I wanted to find the pressure at which the change in volume per atom of GeBiSbSe4 (I-4m2) reaches −4.5 %, within 0.3 %, using LDA calculations in CP2K 2026.2. In this setup, runs are possible only at 1.5, 3, 4.5 and 6 GPa.

The first run, at 1.5 GPa, gave −2.4 %. Because the first result was too high at the extreme setting, only one side of the range is left to search. I took 4.5 GPa next and obtained −6.4 %. The linear estimate from the two latest runs is 3.1 GPa. Taking the nearest setting, 3 GPa, I obtained −4.5 %. The result lies within the tolerance of the target, so no further runs are needed.

The following table gives each run I performed, in the order in which it was done.

| pressure (GPa) | change in volume (%) |
|---|---|
| 1.5 | −2.4 |
| 4.5 | −6.4 |
| 3 | −4.5 |